Finding the share of Ca replaced by Pb that gives CaS (rock salt) its target shear modulus

The question for CaS (rock salt) is at which share of Ca replaced by Pb its shear modulus reaches 25.6 GPa, within 0.8 GPa. We answer it with PET-OMAD-S calculations in UPET. Keep in mind that the calculations can only be done at 0, 25, 50, 75 and 100 %.

At 25 %, the first result is 34.7 GPa.

Since the result is too high and a single run gives no direction, we add a run at 50 %, which gives 31.3 GPa.

From the last two runs, a linear estimate lands at about 92 %. The closest setting we can use is 100 %. Result: 25.2 GPa.

That result is within the tolerance, which wraps up the search after three runs.